Of 13 crystals that contain silicon, one was sought with a mean nearest-neighbour distance of 2.37 Å, within 0.02 Å. The mean nearest-neighbour distance was calculated candidate by candidate, using SCAN in VASP. Known beforehand, the mean atomic mass of each candidate is listed below.

| candidate | structure | mean atomic mass (u) |
|---|---|---|
| SiPb | I-4m2 | 117.64 |
| TiWSi2 | P-6m2 | 71.97 |
| SiGe3 | P-6m2 | 61.49 |
| Ti2PtIrSi4 | Pm | 74.42 |
| Zr2HfWSi4 | Pm | 82.14 |
| Si7Sn | P-4m2 | 39.41 |
| CoPt3Si8 | R-3m | 72.40 |
| ZrHfSi2 | P4/mmm | 81.47 |
| La3Si2 | P4/mbm | 94.58 |
| TaWSiC | C2/m | 101.22 |
| SiSn | I-4m2 | 73.40 |
| Si4GeC3 | Amm2 | 27.63 |
| Si3Pb | R3m | 72.86 |

Among crystals that contain silicon, a higher mean atomic mass had mostly gone with a larger mean nearest-neighbour distance in earlier results. The search was steered by this. A first calculation on Si3Pb gave a mean nearest-neighbour distance of 2.42 Å. Too high, so a crystal with a lower mean atomic mass was taken next: TiWSi2 (mean atomic mass 71.97 u). It gave 2.57 Å. TiWSi2 went the wrong way, against the rule of thumb. The mean atomic mass evidently did not decide the result alone. Continued. Result too high. Moved to a lower mean atomic mass with Si7Sn (39.41 u): 2.39 Å. Its result lay within the tolerance, so this was the crystal looked for. The search ended after three runs.